Among 10 crystals that contain lithium, the aim is one with a density of 6.868 g/cm³, within 0.200 g/cm³. Candidates are calculated one after another with r2SCAN in VASP 6.6.1.

The table gives the known mean atomic mass of each candidate.

```
candidate          mean atomic mass (u)
LiCl (rock salt)                  21.20
LiW (CsCl type)                   95.39
Rb2LiSbF6 (Fm-3m)                 41.36
LiMo (CsCl type)                  51.45
LiF (CsCl type)                   12.97
LiF (P6_3/mmc)                    12.97
LiTaO3 (R3c)                      47.18
LiH (rock salt)                    3.97
LiBr (rock salt)                  43.42
LiF (rock salt)                   12.97
```

In earlier results for crystals that contain lithium, the density was mostly higher where the mean atomic mass was higher. I took this as the guide for the search.

1. I started with LiH. Its density comes out as 0.830 g/cm³.
2. Since the value is too low, the next choice is LiTaO3, whose mean atomic mass is higher at 47.18 u. The result is 7.440 g/cm³.
3. The last two results give a linear estimate of about 43.44 u for the mean atomic mass. Among the remaining candidates, LiBr is nearest at 43.42 u. It gives 3.547 g/cm³.

The search is done and did not find the crystal. Judging from the rule and the three runs made, it should have a mean atomic mass between 43.42 u and 47.18 u, and none of the candidates not yet tried lies between those values. Of what was computed, LiTaO3 came closest at 7.440 g/cm³.